Calculations with PET-MAD-S 1.6 in UPET are used to find the biaxial strain in the (001) plane at which the density of BaZr2SnO6 (Pmm2) matches 5.94 g/cm³, with a tolerance of 0.01 g/cm³. Runs were possible at -1, -0.5, 0, +0.5 and +1 % only, and the discussion below is confined to these settings.

At 0 %, the initial calculation yields a value of 6.01 g/cm³. At +0.5 %, the calculation gives 5.98 g/cm³. This setting was selected because the preceding value was too high and because stretching a crystal usually lowers its density. Drawing a straight line through the two most recent results, the target would be met at approximately +1.17 %. The calculation is therefore made at +1 %, the nearest available setting, and gives 5.94 g/cm³. The result agrees with the target of 5.94 g/cm³ to within the tolerance, so no further runs are required.